I want the pressure at which the lattice parameter b of Ta2Nb2VN5 (C2/m) reaches 3.060 Å, within 0.001 Å. I calculate it with PBE in SIESTA. My choice is limited to 0, 3, 6 and 9 GPa.

I begin with 0 GPa and get 3.077 Å. I need to correct a value that is too high. Given that pressure usually shortens the lattice parameters, the setting to try is 6 GPa. It yields 3.060 Å. That meets the target of 3.060 Å, and I end the search.